The question is at which thickness of a film with (010) faces the minimum direct gap of Zn2SeS (Cm) reaches 2.355 eV, within 0.040 eV. We answer it with PBEsol calculations in Quantum ESPRESSO. For this question, the choice is limited to 3.9, 5.8, 7.8 and 9.7 Å, since those are the only settings at which runs are possible.

The first run, at 5.8 Å, gives 2.481 eV. Too high. One run is not enough to know which way to go, so the next run is at 7.8 Å. It gives 2.355 eV. This is acceptably close to the target of 2.355 eV, so the search is complete.